Which of 10 crystals of four elements has a band gap of 0.8 eV, within 0.2 eV? The band gap is calculated with r2SCAN in VASP, one candidate at a time.

The following table lists the mean atomic mass of each candidate, which is already available.

\begin{tabular}{lr}
\hline
candidate & mean atomic mass (u) \\
\hline
LaLuY2O6 (Cm) & 58.8 \\
Y4Pt4GeSn3 (P-43m) & 130.4 \\
AlInSbN (R3m) & 69.4 \\
Na3SbSeS3 (R3m) & 45.7 \\
Mg4PbBi2P2 (P4/mmm) & 87.1 \\
MgZnSiO4 (C2/m) & 26.0 \\
Zr2Hf2CN3 (C2/m) & 74.2 \\
Al2In3Sb2P3 (Cm) & 73.5 \\
Y4InAgHg2 (R-3m) & 122.4 \\
ZrGe2SnO6 (Fm-3m) & 45.1 \\
\hline
\end{tabular}

Earlier results for crystals of four elements show that those with a higher mean atomic mass mostly have a smaller band gap. This trend guides the choice of candidates.

Starting with Mg4PbBi2P2, the result is 0.0 eV.

This is too low, so a crystal with a lower mean atomic mass is next: Zr2Hf2CN3, with a mean atomic mass of 74.2 u. It gives 0.0 eV.

Being below the target, this calls for a lower mean atomic mass. LaLuY2O6, at 58.8 u, gives 4.5 eV.

A linear estimate from the last two results places the target near a mean atomic mass of 71.5 u. The closest remaining candidate is Al2In3Sb2P3, at 73.5 u, with 0.9 eV.

The crystal matches the target value 0.8 eV within the tolerance, which ends the search.